# Screening crystals of two elements for a target band gap

The search covers 9 crystals of two elements and looks for a band gap of 2.02 eV, allowing 0.20 eV. Candidates are calculated singly with mTASK, using VASP. The structures used here were relaxed beforehand with HSE06, a separate method from the one used for the properties. The following table lists the known mean atomic mass of each candidate.

\begin{tabular}{lrr}
\hline
candidate & structure & mean atomic mass (u) \\
\hline
NaO & P4\_2/mnm & 19 \\
GeTe & R3m & 100 \\
GeS2 & I-42d & 46 \\
ZnO & wurtzite & 41 \\
HfO2 & P4\_2/nmc & 70 \\
SiC & P6\_3mc & 20 \\
ZnS & wurtzite & 49 \\
SiSn & P-3m1 & 73 \\
SiGe & P6\_3mc & 50 \\
\hline
\end{tabular}

For crystals of two elements, a higher mean atomic mass has mostly been found together with a smaller band gap in earlier results. The search uses this to decide which candidate to calculate next.

1. The search starts with SiGe, and the calculation gives 1.37 eV.
2. Since the result lies below the target, a crystal with a lower mean atomic mass is taken next: ZnO, at 41 u, which gives 2.13 eV.

Since the result lies within the tolerance around the target of 2.02 eV, this crystal is the one sought, and the search is complete.